We look for the strain along [100] under uniaxial stress that brings the volume per atom of FeSi2 (P4/mmm) to 12.575 Å³, with a tolerance of 0.010 Å³, using PET-OMat-S calculations in UPET 0.3.1. Calculations can only be run at the following settings: -1.5, -0.75, 0, +0.75 and +1.5 %.

The first run, at -0.75 %, gives 12.452 Å³. Our value is too low. It is known that stretching a crystal usually gives it more volume, so the search continues with 0 %. This gives 12.514 Å³.

A straight line through the last two runs reaches the target at about +0.74 %. The nearest available setting is +0.75 %, which gives 12.572 Å³. This result is close enough to the target, so no further runs are needed.